### Screening films with (11-20) faces for a given electron affinity

The question is which of 13 films with (11-20) faces has an electron affinity within 0.08 eV of 4.40 eV. Calculations with PBEsol in CP2K 2026.2 are made for one candidate after another. Each crystal structure had first been relaxed using PBE. The candidates are listed below together with their band gap. Each value is taken from earlier calculations.

| candidate | crystal structure | film | band gap (eV) |
|---|---|---|---|
| Al2TeC(11-20) | R3m | 11.0 Å | 0.6 |
| AlGa4Sb5(11-20) | R3m | 8.8 Å | 0.6 |
| In3SbAsN(11-20) | P3m1 | 8.3 Å | 0.3 |
| Ga3AlN4(11-20) | P3m1 | 4.8 Å | 1.3 |
| MgPbSeS(11-20) | R3m | 8.1 Å | 1.8 |
| CdHgTeS(11-20) | P3m1 | 6.7 Å | 1.3 |
| SrSnSe2(11-20) | R-3m | 4.4 Å | 2.0 |
| InBP2(11-20) | P3m1 | 7.3 Å | 0.6 |
| Al3GaPN3(11-20) | P3m1 | 6.6 Å | 1.4 |
| LuYBiAs(11-20) | R3m | 4.2 Å | 0.6 |
| LaLuO3(11-20) | P3m1 | 3.8 Å | 2.9 |
| AlCuTe2(11-20) | R-3m | 8.0 Å | 1.8 |
| MgZnSe2(11-20) | P3m1 | 6.2 Å | 2.4 |

Earlier results for films with (11-20) faces point to a relation between band gap and electron affinity. A larger band gap mostly comes with a smaller electron affinity. The search is guided by this relation.

The search starts with MgZnSe2(11-20), which gives 3.59 eV.

Since the result is too low, MgPbSeS(11-20) is chosen next for its smaller band gap of 1.8 eV. It yields 3.34 eV.

Contrary to expectation, MgPbSeS(11-20) lies further from the target. This shows that the band gap alone does not decide the outcome. Being below the target, this calls for a candidate with a smaller band gap. AlGa4Sb5(11-20), at 0.6 eV, gives 4.04 eV.

A result that is too low calls for a smaller band gap. The candidate In3SbAsN(11-20) has 0.3 eV. It yields 4.46 eV.

The target was 4.40 eV, and this result lies within the tolerance. This crystal is therefore the one that was sought.